**Choosing the strain along [1-100] under uniaxial stress for SiC (P3m1) to reach a set mean nearest-neighbour distance**

The question here is at which strain along [1-100] under uniaxial stress the mean nearest-neighbour distance of SiC (P3m1) reaches 1.8921 Å, within 0.0004 Å. We answer it with r2SCAN calculations in VASP 6.6.1. The available settings for this search are 0, +1.2, +2.4 and +3.6 %, so the answer has to be taken from these alone.

Starting at 0 %, we obtain 1.8843 Å. With the value too low, the choice of the next setting follows from the fact that stretching a crystal usually moves its atoms apart. Accordingly, +1.2 % is tried next, and it yields 1.8882 Å.

A straight line through the last two runs reaches the target at about +2.4 %. The nearest available setting is +2.4 %, which gives 1.8907 Å. Based on a linear estimate through the last two runs, the target should lie at about +3.1 %. At +3.6 %, the nearest available setting, the result is 1.8923 Å. The result is close enough to the target of 1.8921 Å, and the search stops after four runs.